The aim is the biaxial strain in the (0001) plane that brings the mean nearest-neighbour distance of WMoS4 (P-6m2) to 2.4131 Å within 0.0020 Å. The calculations use PBE+D3(BJ) in VASP 6.6.1. Calculations are available only at 0, +1.5, +3 and +4.5 %.

The first run, at +4.5 %, gives 2.4364 Å.

It is known that stretching a crystal usually moves its atoms apart. As the result was too high, the search moved to +3 % and obtained 2.4245 Å.

A straight line through the last two runs reaches the target at about +1.6 %. The nearest available setting, +1.5 %, gives 2.4133 Å.

The target of 2.4131 Å is thus met within the tolerance, and the search stops here.